The task is to determine the biaxial strain in the (001) plane at which the volume per atom of Sc2GeTe2Se2 (I-4m2) reaches 25.9 Å³, within 0.1 Å³. This is addressed by calculations with SevenNet-l3i5 in SevenNet. Only the following settings can be evaluated: -1.6, -0.8, 0, +0.8 and +1.6 %.

The starting point is 0 %. The result there is 26.7 Å³. The value so far is too high. Since stretching a crystal usually gives it more volume, the next run uses -0.8 %, which gives 26.3 Å³. Using a linear estimate from the last two runs, the target lies at about -1.60 %. The nearest available setting, -1.6 %, gives 25.9 Å³. This is within the tolerance of the target, and the search ends.